The problem is to find which of 10 crystals that contain ruthenium has a formation energy of −2.48 eV/atom, within 0.10 eV/atom. The formation energy is calculated with PBE in CP2K, for one candidate at a time. Earlier work has established the mean nearest-neighbour distance of all candidates. The values are as follows.

| candidate | structure | mean nearest-neighbour distance (Å) |
|---|---|---|
| HfRu2Ge | P4/mmm | 2.7067 |
| TaRu2 | cubic Laves | 2.6988 |
| Ru2W | P-3m1 | 2.6178 |
| NiPtRu2Ge4 | Pm | 2.4594 |
| Sr2HfRuO6 | I4/m | 2.1468 |
| HfTi2RuO8 | P422 | 1.9712 |
| NbAl2Ru | I-4m2 | 2.7776 |
| HfTiRu2O8 | P2/m | 1.9996 |
| Ru2SiGe | P2_1 | 2.4321 |
| Al3Cu2Ru | Fmm2 | 2.4479 |

The choice is guided by a tendency seen in earlier results for crystals that contain ruthenium: a larger mean nearest-neighbour distance mostly goes with a higher formation energy. For NiPtRu2Ge4, the first candidate, the formation energy is found to be −0.30 eV/atom. This is too high, so a crystal with a smaller mean nearest-neighbour distance is taken next: HfTi2RuO8, with a mean nearest-neighbour distance of 1.9712 Å. It gives −2.45 eV/atom. This crystal is therefore the one sought, and the search ends here.